Finding the share of S replaced by Sb that gives PtS2 (CdI2 type) the wanted distance to the site's neighbours

The question here is what share of S replaced by Sb brings the distance to the site's neighbours of PtS2 (CdI2 type) to 2.665 Å, to within 0.001 Å. Calculations with optB88-vdW in CP2K 2026.2 answer it. The runs are limited to the following settings: 0, 2.78, 5.56 and 8.33 %.

At 2.78 % the result is 2.661 Å. Below target. To see which way to go, the next run is at 0 %, with 2.424 Å. Wrong direction. Going to the other side, at 8.33 %, gives 2.664 Å. That meets the target of 2.665 Å within the tolerance. The search is finished.